Finding the thickness of a film with (11-20) faces that gives BN (wurtzite) the wanted mean nearest-neighbour distance

At which thickness of a film with (11-20) faces does BN (wurtzite) have a mean nearest-neighbour distance of 1.509 Å? We accept a deviation of 0.003 Å. The calculations use PET-OMAD-S in UPET 0.3.1. The available settings are 5.1, 7.7, 10.2 and 12.8 Å. No other values can be used.

Run 1 is at 7.7 Å. We get 1.495 Å.

Too low. With only one run, the direction is unknown. So we try 10.2 Å next and get 1.510 Å.

The result is within the tolerance. The search is done.